Screening films with (11-20) faces by electron affinity

The question is which of 14 films with (11-20) faces has an electron affinity of 1.7 eV, within 0.1 eV. We calculate the electron affinity one candidate at a time with r2SCAN+D3(BJ)-ATM in the unnamed code.

The band gap for each candidate is already known from earlier calculations:

```
candidate         crystal structure    film  band gap (eV)
MgSnO3(11-20)                   R-3   8.0 Å            2.0
InP(11-20)                 wurtzite   8.4 Å            1.9
Y2O3(11-20)                   P-3m1   9.2 Å            3.2
Sc6TeO12(11-20)                 R-3   9.2 Å            3.8
LiTaO3(11-20)                   R3c   7.8 Å            3.6
ZnAlPS(11-20)                   R3m  17.2 Å            2.2
MgZnO2(11-20)                  R-3m   7.5 Å            1.2
AlGaCu2O4(11-20)              P-3m1   4.4 Å            1.1
GaIn4P5(11-20)                  R3m   8.2 Å            1.6
CuScO2(11-20)                  R-3m   6.4 Å            2.5
RbBrO3(11-20)                   R3m   9.2 Å            4.7
BP(11-20)                      R-3m   8.1 Å            0.5
ScInN2(11-20)                  P3m1   5.3 Å            1.2
Ga2SbAs(11-20)                 P3m1   6.3 Å            0.7
```

Earlier work on films with (11-20) faces gives a useful rule of thumb: larger band gap, mostly smaller electron affinity. That is what steers the next pick.

The first candidate is GaIn4P5(11-20), and its electron affinity comes out at 3.9 eV. That is too high, so we move to a crystal with a larger band gap: Sc6TeO12(11-20), at 3.8 eV. It gives 1.7 eV. The search is done, since this crystal is the match. Total: two runs.